## Finding the biaxial strain in the (0001) plane that gives CaAgGe (P-62m) a chosen volume per atom

We want to know at which biaxial strain in the (0001) plane the volume per atom of CaAgGe (P-62m) comes to 22.18 Å³, allowing a deviation of 0.02 Å³. Calculations with PBE in VASP give the answer. The runs can only be made at the following settings: 0, +0.5, +1 and +1.5 %.

At 0 %, the first run gives a value of 21.94 Å³.

To correct a value that is too low, we use the fact that stretching a crystal usually gives it more volume. This leads to +1 %, and the run gives 22.17 Å³.

That is close enough to 22.18 Å³, and no further runs are needed.